Using r2SCAN in the unnamed code, we look for the share of Te replaced by S at which the lattice parameter b of ZnCd2Te3 (C2) equals 5.9456 Å to within 0.0500 Å. For this question the available settings are 0, 16.7, 50, 83.3 and 100 %. Intermediate values cannot be run.

Our starting point is 100 %, which gives 5.7166 Å. Because the first run already sat at the end of the range and came out too low, every remaining setting lies on one side of it. We therefore continued with 50 % and obtained 6.0702 Å. From the last two runs, a linear estimate gives about 68 %. At 83.3 %, the nearest available setting, the result is 5.8278 Å. No setting reaches the target of 5.9456 Å within the tolerance. The neighbouring settings 50 % and 83.3 % give results on either side of it, but neither is close enough. The closest is 83.3 %, with 5.8278 Å. A straight line between the two results reaches the target at about 67 %.

For reference, every run is collected in the following table in the order it was carried out.

| share replaced (%) | b (Å) |
|---|---|
| 100 | 5.7166 |
| 50 | 6.0702 |
| 83.3 | 5.8278 |